Here the aim is to adjust the biaxial strain in the (11-20) plane until the density of Ge3N4 (P6_3/m) comes within 0.007 g/cm³ of 5.123 g/cm³. Each run is a calculation with MACE-MPA-0+D3(BJ) in MACE 0.3.16. The available settings are limited to 0, +1, +2 and +3 %, and the answer must be sought among these.

At 0 %, the calculated value is 5.212 g/cm³. The value so far is too high. We know that stretching a crystal usually lowers its density, so the next setting to try is +2 %. It gives 5.124 g/cm³. With this result the target is met within the tolerance. In total the search required two runs.